The strain along [110] under uniaxial stress required for a chosen minimum direct gap in BaTiO3 (cubic perovskite)

In this exercise, the strain along [110] under uniaxial stress is varied until the minimum direct gap of BaTiO3 (cubic perovskite) equals 2.187 eV within 0.020 eV. The values are calculated with r2SCAN using VASP 6.6.1. Only the settings -3.6, -2.4, -1.2 and 0 % may be used for runs. Intermediate values are not accessible.

The calculation at 0 %, our starting point, gives 2.302 eV.

The first run was made at the extreme setting, and the value obtained is too high. Only settings on one side remain, so -2.4 % is taken next. It gives 2.156 eV.

The target lies between the results at -2.4 % and 0 %. We therefore try -1.2 %, which lies between them, and obtain 2.234 eV.

No available setting meets the target of 2.187 eV. It lies between the results for the neighbouring settings -2.4 % and -1.2 %, but both fall outside the tolerance. The nearest result is that for -2.4 %, namely 2.156 eV, and linear interpolation places the target at about -1.9 %.